At which pressure does the lattice parameter a of ScN (rock salt) reach 4.478 Å, within 0.002 Å? Calculations with r2SCAN in GPAW 26.7.0 are used to answer this question. Within this study, a crystal can be computed at 0, 1.5, 3 and 6 GPa only.

Starting at 0 GPa gives a value of 4.499 Å. It is well established that pressure usually shortens the lattice parameters. As the current result was too high, the setting 1.5 GPa was the sensible next choice, and it returned 4.488 Å. Drawing a straight line through the last two points places the target near 2.9 GPa. The run is made at 3 GPa, the nearest possible setting, and returns 4.478 Å. The value is acceptably close to 4.478 Å, and no further runs are required.